## The in-plane stress of Hf3TiTe8 (P2/m) as a function of biaxial strain in the (001) plane

At what biaxial strain in the (001) plane would the in-plane stress of Hf3TiTe8 (P2/m) reach 0.7 GPa, within 0.1 GPa? Calculations with PBE+D3(BJ) in GPAW were used to find out. Only a fixed set of settings was available for the simulations: -1.5, -0.75, +0.75 and +1.5 %.

Starting at +1.5 %, the calculation returned 1.3 GPa.

The value so far was too high. Since more stretching needs more tensile stress, the next run used +0.75 %, which gave 0.7 GPa. The value was within the tolerance of the target, which ended the search after two runs.